Search for the strain along [001] under uniaxial stress that brings the density of Co3PtSi2Ge2 (Pm) to 8.834 g/cm³, within 0.005 g/cm³, using PET-OMat-S calculations in UPET. Possible settings for the runs: -2, -1, 0, +1 and +2 % only.

Run 1, at 0 %, gives 8.857 g/cm³. As the value is too high and stretching a crystal usually lowers its density, the search moves to +2 %. This gives 8.811 g/cm³. From a linear estimate the target lies at about +1.0 %. The run at +1 %, as near as is available, gives 8.833 g/cm³. That meets the target of 8.834 g/cm³ within tolerance. No further runs needed.

All runs described above are listed below in the order in which they were made.

| strain (%) | density (g/cm³) |
|---|---|
| 0 | 8.857 |
| 2 | 8.811 |
| 1 | 8.833 |